### Finding the share of Te replaced by Se that gives Sb2Te3 (R-3m) a chosen volume per atom

We searched for the share of Te replaced by Se that gave Sb2Te3 (R-3m) a volume per atom of 28.21 Å³, within 0.30 Å³. The calculations used rev-vdW-DF2 in VASP. We could run the calculations at 0, 33.3, 66.7, 83.3 and 100 % and at no other settings.

The search began at 100 %, which gave 27.06 Å³. The first run had used the setting at one end of the range. Its result was too low. Only settings on one side were left. The next was 83.3 %. It gave 28.06 Å³. That met the tolerance. The search was over after two runs.